Here the pressure is varied until the calculated c-axis lattice thermal conductivity at 300 K of SiO2 (P3_221) lies within 0.80 W/(m K) of 22.30 W/(m K). All runs use PBEsol in VASP 6.6.1. Runs are possible only at the following settings: 0, 4, 8 and 12 GPa.

Starting at 0 GPa, the workflow obtains 7.39 W/(m K). With the starting setting at the edge of what is available and its result below the target, the search can only proceed in one direction. It moves to 4 GPa, where the calculation returns 16.15 W/(m K).

Following a straight line through the previous two runs, the target should lie near 6.8 GPa. The nearest setting that can be used is 8 GPa, and it yields 20.45 W/(m K). Continuing in the same direction, which proved correct but insufficient, the run at 12 GPa yields 22.44 W/(m K). The result is within the tolerance, so the workflow accepts it and stops the search.